What biaxial strain in the (0001) plane brings the volume per atom of Al2GaAs2P (P3m1) to 21.002 Å³? We accept anything within 0.080 Å³ and find it with PET-MAD-S 1.6 calculations in UPET 0.3.1. Keep in mind that runs are possible only at -3.6, -2.4, -1.2 and 0 %, and at no other setting.

At 0 %, our first calculation comes out at 22.041 Å³.
The value so far is too high. We know that stretching a crystal usually gives it more volume, so the next setting should be on the side this points to. That is -1.2 %, and it gives 21.633 Å³.
A straight line through the two most recent points crosses the target at about -3.1 %. Running at the nearest setting, -3.6 %, gives 20.830 Å³.
We know the answer lies somewhere between -3.6 % and -1.2 %. So we pick -2.4 % in that range and get 21.231 Å³.
So the search ends without a setting that works. The results for -3.6 % and -2.4 % sit on either side of 21.002 Å³, and each is outside the tolerance. Of the two, -3.6 % comes closest, with 20.830 Å³. Drawing a straight line between them, we would reach the target at roughly -3.1 %.